**Matching a target surface energy among films that contain zinc**

The aim is to find, among 11 films that contain zinc, one with a surface energy of 2.422 J/m², to within 0.070 J/m². Candidates are calculated one after another with PBEsol+D3(BJ), using SIESTA. Earlier calculations give the following values of mean nearest-neighbour distance for the candidates.

| candidate | crystal structure | film | mean nearest-neighbour distance (Å) |
|---|---|---|---|
| Zn3SeS2(010) | Imm2 | 11.6 Å | 2.314 |
| ZnO(110) | rock salt | 15.1 Å | 2.079 |
| ZnHgF4(100) | Cmmm | 10.5 Å | 2.076 |
| ZnSe(110) | zinc blende | 10.0 Å | 2.421 |
| ZnCdSe2(11-20) | R3m | 6.2 Å | 2.471 |
| Zn2AsBr(11-20) | R3m | 6.1 Å | 2.403 |
| ZnCdO2(100) | Pmn2_1 | 10.2 Å | 1.993 |
| Mg4ZnO5(001) | Immm | 22.1 Å | 2.075 |
| MgZnO2(110) | P4/mmm | 12.7 Å | 2.103 |
| CdZnS2(11-20) | P3m1 | 7.9 Å | 2.344 |
| Zn3Cd2S5(11-20) | R3m | 3.9 Å | 2.309 |

For films that contain zinc, earlier results suggest that mean nearest-neighbour distance and surface energy move in opposite directions: a larger mean nearest-neighbour distance usually means a lower surface energy. This is how the candidates are chosen.

1. For ZnCdSe2(11-20), the first candidate, the result is 0.683 J/m².
2. That is below the target, so the next candidate has a smaller mean nearest-neighbour distance: MgZnO2(110), at 2.103 Å. It gives 1.555 J/m².
3. Too low, so a smaller mean nearest-neighbour distance is wanted next. Mg4ZnO5(001), with 2.075 Å, gives 3.065 J/m².
4. Above the target. Next is ZnO(110), with a mean nearest-neighbour distance of 2.079 Å, which is larger. The calculation gives 2.463 J/m².

The result is within the tolerance. This is the crystal we were searching for.